We sought which of 13 crystals of four elements has a Debye temperature of 489 K, within 10 K, calculating the Debye temperature one candidate at a time with PET-MAD-S 1.6 in UPET.

The following table collects the volumes per atom of the candidates, which are known from earlier calculations.

```
candidate	structure	volume per atom (Å³)
MgPbAsP	R3m	27.9
Ta3NbAs2P2	Cm	16.6
Ga2Tl2SeS3	Pm	24.2
Rb2Na2PBr	P4mm	32.8
WMoPb2O8	I-4	14.9
CdPbAsP	P-4	28.4
Cs2NaLaCl6	Fm-3m	33.1
Ga3In2As3N2	C2	19.3
NaScAg2As2	P-62m	19.8
TaNbVN3	P-6m2	10.1
PdPtIr2Si4	Pm	14.5
TaWMo2N4	Pmm2	10.3
SnPbTeS	C2/m	29.6
```

For crystals of four elements, earlier results indicate that the Debye temperature is mostly lower where the volume per atom is larger. We use this to guide the choice.

We began with MgPbAsP, whose Debye temperature comes out as 216 K.

Since the result falls short of the target, we moved to a smaller volume per atom and calculated PdPtIr2Si4 (14.5 Å³), obtaining 405 K.

With the result below the target, we turned to TaWMo2N4, whose volume per atom of 10.3 Å³ is smaller, and found 495 K.

This crystal is therefore the one that was looked for, and the search ends after three runs.